We determine the strain along [11-20] under uniaxial stress at which the volume per atom of NbN (WC type) reaches 10.60 Å³ to within 0.01 Å³, using r2SCAN+D3(BJ) calculations performed with the unnamed plane-wave code. The available runs are restricted to settings of -3, -2, -1 and 0 %.

At -3 %, the first result is 10.56 Å³.

The current value is too low. As stretching a crystal usually gives it more volume, the appropriate next setting is -2 %, for which the calculation returned 10.62 Å³.

The search concludes without a suitable setting. Between the neighbouring settings -3 % and -2 % the result passes through the target of 10.60 Å³, yet neither value is within the tolerance. Of the two, -2 % comes closest, with 10.62 Å³, and a linear estimate places the target at roughly -2.3 %.